The question is which of 13 crystals of space group Cmc2_1 has a minimum direct gap of 2.4 eV, within 0.2 eV. The minimum direct gap is calculated with r2SCAN in the unnamed code, one candidate at a time. Earlier calculations already give the volume per atom of every candidate. They are listed below.

\begin{tabular}{lr}
\hline
candidate & volume per atom (Å³) \\
\hline
YTaO4 & 13.11 \\
Cu2GeSe2S & 20.40 \\
LuTaO4 & 13.00 \\
LaTaSe4 & 26.65 \\
MgCd2S3 & 24.45 \\
MgZn2Te3 & 30.26 \\
SrZnF4 & 13.67 \\
Al3BN4 & 9.17 \\
Ba2YInTe5 & 37.21 \\
Ti2N2O & 16.36 \\
Ga3AsN2 & 14.37 \\
Cu2SiS3 & 17.45 \\
Li2GeO3 & 10.56 \\
\hline
\end{tabular}

Earlier results for crystals of space group Cmc2_1 show that those with a larger volume per atom mostly have a smaller minimum direct gap. I used this to choose the candidates. The search begins with YTaO4, whose minimum direct gap is 4.4 eV. Above the target. Cu2GeSe2S has a larger volume per atom, 20.40 Å³, and gives 0.3 eV. A straight line through the last two results puts the target at a volume per atom of about 16.67 Å³. Of those left, Ti2N2O comes nearest (16.36 Å³), and it gives 2.5 eV. That meets the target of 2.4 eV, and the search stops after three runs.